Problem: for Hf3TiO8 (Pmmm), which pressure brings the lattice parameter c to 7.0048 Å within 0.0020 Å? Each trial is a PBEsol calculation in Quantum ESPRESSO. We may compute the crystal at 0, 1.5, 3 and 4.5 GPa and at no other setting.

Run 1, at 0 GPa, gives 7.0176 Å. So far the result is too high, and pressure usually shortens the lattice parameters. This points to 3 GPa, which gives 6.9914 Å. The last two runs, joined by a straight line, meet the target at about 1.5 GPa. At 1.5 GPa, the nearest setting, the result is 7.0044 Å. The result meets the target 7.0048 Å within the tolerance, so no further run is needed.